**Locating a specified volume per atom among crystals that contain lead**

For 17 crystals that contain lead, the volume per atom is calculated with PET-OMat-S in UPET 0.3.1, candidate by candidate, until one reaches 11.477 Å³ within 0.900 Å³. Already known for every candidate is the mean atomic mass, listed here:

```
candidate   structure  mean atomic mass (u)
SrPb             Cmcm                   147
Sn2PbSe3        P-3m1                   114
Pb2TeS             Cm                   144
AlAuPbAs2        Pmmm                   116
Pb4Te2SeS        Pmm2                   149
Hf2SiPbO8          Pm                    60
ZrPbSeO2       P4/mmm                    82
Ge3Pb            P3m1                   106
Zr2Pb3Te7      I4/mmm                   141
Ge3PbTe4           Pm                   117
ZnPb2Te2Se      P-3m1                   136
Fe2SnPbO6      P4/mmm                    53
Li2AgPb         F-43m                    82
ZrTiPb2O6        I4/m                    65
YSn2Pb         P4/mmm                   133
Sn3PbSe4        Pm-3m                   110
Si3Ge2PbC2         Pm                    58
```

Among crystals that contain lead, a higher mean atomic mass mostly goes with a larger volume per atom, according to earlier results. This guides the choice of candidates. The search starts with Pb4Te2SeS, which gives 32.072 Å³. The result is too high, so the next candidate has a lower mean atomic mass: ZrTiPb2O6, with 65 u. It gives 13.455 Å³. The last two results define a straight line that meets the target at a mean atomic mass of about 56 u. The nearest remaining candidate, Si3Ge2PbC2 at 58 u, yields 17.020 Å³. Contrary to the rule of thumb, Si3Ge2PbC2 lies further from the target, which shows that mean atomic mass alone does not decide. The search goes on. Since the value is above the target, a crystal with a lower mean atomic mass is chosen next. This is Fe2SnPbO6, at 53 u, and it gives 11.968 Å³. That is within the tolerance, which ends the search with this crystal.